### A survey of crystals of four elements in search of a wanted elastic constant C33

We want to find, among 12 crystals of four elements, one whose elastic constant C33 is 332.2 GPa to within 10.0 GPa. Each candidate is calculated in turn with MACE-MPA-0+D3(BJ) in MACE.

For each candidate the formation energy is already known from earlier calculations. These values are collected below.

```
candidate   structure  formation energy (eV/atom)
Ba2Ti3PbO9      P-3m1                      −3.047
YGaPbO4          I4mm                      −2.345
AlGaIn3Sb5        R3m                      −0.049
YScAl2N4         R-3m                      −1.552
AlGaIn3As5        R3m                      −0.227
HfZnAl2O6       P-3m1                      −2.872
TiSnPb2O6        P4mm                      −2.071
BiAsTe2S          R3m                      −0.176
TiPbTeO2       P4/mmm                      −1.307
Ga4SbAs2P        P3m1                      −0.250
Mg2TiSnO6          R3                      −2.732
LaIn2SbO6       P-3m1                      −2.103
```

Since earlier results for crystals of four elements show that a higher formation energy mostly goes with a lower elastic constant C33, this trend serves as a guide in the search.

1. The first candidate is LaIn2SbO6, and its elastic constant C33 comes out as 169.2 GPa.
2. This is too low, so we turn to a crystal with a lower formation energy: HfZnAl2O6, with −2.872 eV/atom. It gives 154.4 GPa.
3. Here the rule of thumb fails: HfZnAl2O6 lies further from the target, which shows that the formation energy is not the only factor. Being below the target, this points to a lower formation energy, so we try Ba2Ti3PbO9 at −3.047 eV/atom. It yields 334.8 GPa.

It matches the target of 332.2 GPa, and the search stops with this crystal.